## Which value of the strain along [001] under uniaxial stress gives BaZrO3 (cubic perovskite) the required density

We want the strain along [001] under uniaxial stress that brings the density of BaZrO3 (cubic perovskite) to 6.311 g/cm³, with a tolerance of 0.009 g/cm³. To find it, we run calculations with rigid-ion Morse in LAMMPS 22 Jul 2025 at several settings. Only the settings -2.4, -1.2, 0, +1.2 and +2.4 % are open to us, so we work with these.

The first run, at +1.2 %, gives 6.167 g/cm³.
So far the result is too low. Here it helps that stretching a crystal usually lowers its density. Following that, we move to 0 %, which gives 6.215 g/cm³.
Drawing a straight line through the last two points, we expect the target near −2.4 %. We run the closest setting, −2.4 %, and get 6.310 g/cm³.
This meets the target of 6.311 g/cm³ within the tolerance, which took three runs in all.